### Crystals of three elements: screening by volume per atom

This entry searches 12 crystals of three elements for a volume per atom of 13.8 Å³, allowing a deviation of 0.7 Å³. Each candidate is calculated separately with MS-PBEl in VASP. The candidates, together with their known mean atomic mass, are as follows:

```
candidate  structure  mean atomic mass (u)
Mg2TeSe        P-4m2                  63.8
In4Sb3As        Amm2                 112.4
HfTiO4         I-4m2                  48.4
GaAgSe2        I-42d                  83.9
Ga4SbP3        P-43m                  61.7
GaB2P3          Imm2                  30.7
In4NiPd       P4/mmm                 104.1
CuBSe2         I-42d                  58.1
TiGeO4         I-4m2                  30.7
Al7InP8        P-3m1                  34.5
TiTaAl4         Amm2                  56.1
W2Si3Ge         Amm2                  87.4
```

The selection is guided by a trend found earlier for crystals of three elements: those with a higher mean atomic mass tend to have a larger volume per atom.

In4Sb3As is calculated first and gives 33.9 Å³.

As the result exceeds the target, the next candidate should have a lower mean atomic mass. Al7InP8, with 34.5 u, gives 16.8 Å³.

The value lies above the target. The search therefore turns to GaB2P3, whose mean atomic mass of 30.7 u is lower, and obtains 14.2 Å³.

This value agrees with the target of 13.8 Å³ within the tolerance, so this crystal is the one sought.